**Tuning the density of GaCuI4 (I-4): a search over biaxial strain in the (001) plane**

The density of GaCuI4 (I-4) is calculated at several values of biaxial strain in the (001) plane with PBEsol in VASP, until it reaches 4.876 g/cm³ to within 0.006 g/cm³. The settings open to calculation are limited to 0, +0.75, +1.5 and +2.25 %.

Starting at 0 %, the result is 5.003 g/cm³. At this stage the result is too high. It is known that stretching a crystal usually lowers its density, so the search moved to +0.75 %, which gave 4.960 g/cm³.

The last two runs, joined by a straight line, reach the target at approximately +2.22 %. The next run is therefore at +2.25 %, which gives 4.877 g/cm³. This meets the target within the tolerance, so the search is complete after three runs.